Matching a wanted minimum direct gap within a set of crystals that contain indium

Among 13 crystals that contain indium, one with a minimum direct gap of 0.851 eV, within 0.070 eV, is sought. Calculations with PBEsol in Quantum ESPRESSO are run one candidate at a time.

For each candidate, earlier calculations provide the volume per atom. These values are given in the table.

\begin{tabular}{lrr}
\hline
candidate & structure & volume per atom (Å³) \\
\hline
Al2GaInP4 & Amm2 & 21.5 \\
Ba3In2O6 & I4/mmm & 17.1 \\
In2O3 & C2/c & 17.4 \\
Y2Sc2InN5 & Immm & 12.7 \\
In6WO12 & R-3 & 12.3 \\
Al2GaInP4 & P3m1 & 21.5 \\
Al3InAs4 & R3m & 24.1 \\
AlIn3P4 & P-4m2 & 24.0 \\
Y2Sc5InN8 & Cmmm & 12.2 \\
YSc3Al3In2N9 & P31m & 10.9 \\
AlInHgTe2S2 & C2 & 28.5 \\
Ga3In2As3P2 & Cm & 23.6 \\
ScInSi2O7 & C2 & 11.7 \\
\hline
\end{tabular}

Among crystals that contain indium, a larger volume per atom mostly goes with a smaller minimum direct gap. This follows from earlier results and guides the search. For In2O3, the first candidate, the calculated minimum direct gap is 1.305 eV. The result is above the target. The next choice is Al2GaInP4 (Amm2), with a larger volume per atom of 21.5 Å³. It gives 1.287 eV. This is too high, so the next candidate has a larger volume per atom: AlIn3P4, with 24.0 Å³. It gives 1.058 eV. The value exceeds the target. Al3InAs4, whose volume per atom is larger at 24.1 Å³, is calculated next. It gives 0.895 eV. The value fits the target within the tolerance. The search ends after four runs.